The task is to find the biaxial strain in the (0001) plane at which GaInSe2 (R3m) has a minimum direct gap of 1.304 eV, within 0.030 eV, using r2SCAN+D3(BJ) calculations in GPAW 26.7.0. The structures themselves come from an earlier relaxation with PBE+D3(BJ). The search is confined to -2.4, -1.6, -0.8 and 0 %, as these are the only settings at which runs can be made.

The search opens at -0.8 %, with a result of 0.928 eV.

This lies below the target. A second run at -1.6 % is needed to find the direction, and it gives 1.111 eV.

Drawing a straight line through the last two results points to roughly -2.44 %. The closest setting on offer, -2.4 %, yields 1.297 eV.

With that, the target of 1.304 eV is met within the tolerance after three runs.